## Screening crystals of space group P-42m for a crystal with a given minimum direct gap

The aim is to find which of 13 crystals of space group P-42m has a minimum direct gap of 3.0 eV within 0.1 eV. Calculations with r2SCAN in GPAW treat the candidates one after the other. The following table collects the mean nearest-neighbour distance of each candidate as obtained in earlier calculations.

| candidate | mean nearest-neighbour distance (Å) |
|---|---|
| Na2HgI4 | 2.93 |
| Al4SbAsP2 | 2.44 |
| Zn4Te2SeS | 2.45 |
| In4SbAsP2 | 2.62 |
| Al2GaInN4 | 1.95 |
| CaZn6CdS8 | 2.38 |
| Ag2HgI4 | 2.85 |
| ScAl2GaN4 | 1.94 |
| CaCdHg6S8 | 2.58 |
| AlGaIn2As4 | 2.51 |
| Cu2HgI4 | 2.66 |
| Al4Bi2SbAs | 2.60 |
| Zr3HfO8 | 2.06 |

The choice of candidates follows a trend seen in earlier results for crystals of space group P-42m. In these, a larger mean nearest-neighbour distance usually comes with a smaller minimum direct gap.

Our first calculation, for AlGaIn2As4, gives 0.8 eV.

The value falls short of the target. We therefore choose Al2GaInN4, whose mean nearest-neighbour distance is smaller at 1.95 Å, and obtain 2.4 eV.

The result lies below the target, which points to ScAl2GaN4 with its smaller mean nearest-neighbour distance of 1.94 Å. It yields 3.9 eV.

The results to date and the search rule narrow the mean nearest-neighbour distance of the wanted crystal to the range from 1.94 Å to 1.95 Å. No candidate that we have not yet tried falls within it, so the search stops after three runs. The closest value comes from Al2GaInN4, at 2.4 eV.